Which of 10 crystals of four elements has a band gap of 0.829 eV, within 0.050 eV? Candidates are calculated one at a time with HSE06+D3(BJ)-ATM in the unnamed plane-wave code. The crystal structures had been relaxed beforehand with a different method, PBE+D3(BJ). The mean atomic mass of each candidate is already known and is listed below.

| candidate | mean atomic mass (u) |
|---|---|
| Ga12Te9SeS2 (P31m) | 89 |
| W3MoSe6S2 (P3m1) | 99 |
| Sc3BiTe5Se (Cm) | 106 |
| ZrHfSn2S8 (Pm) | 64 |
| Ga12Te9Se2S (P31m) | 91 |
| Mo2TeSe2S (P3m1) | 85 |
| GaIn3Se3S (Pm) | 85 |
| GaIn3Se2S2 (Pm) | 80 |
| Pt2TeSe2S (P3m1) | 118 |
| PtW3Se6S2 (P3m1) | 107 |

Earlier results for crystals of four elements show that those with a higher mean atomic mass mostly have a smaller band gap. This guides the choice among the candidates.

The search starts with PtW3Se6S2, which gives 0.000 eV. The result is below the target. A lower mean atomic mass is chosen next: Mo2TeSe2S, with 85 u, which gives 0.856 eV. This value is within the tolerance. The search ends with this crystal, after two runs.